Runs with PBEsol in VASP are to find the biaxial strain in the (010) plane at which the volume per atom of Mg3Te2Se (Imm2) is 31.253 Å³, within 0.040 Å³. Choice of setting is restricted to 0, +0.75, +1.5 and +2.25 %.

First run at +0.75 %: 31.022 Å³.

Stretching a crystal usually gives it more volume. With the value too low, this points to +1.5 %, which gives 31.274 Å³. That meets the target of 31.253 Å³ within tolerance after two runs. Search complete.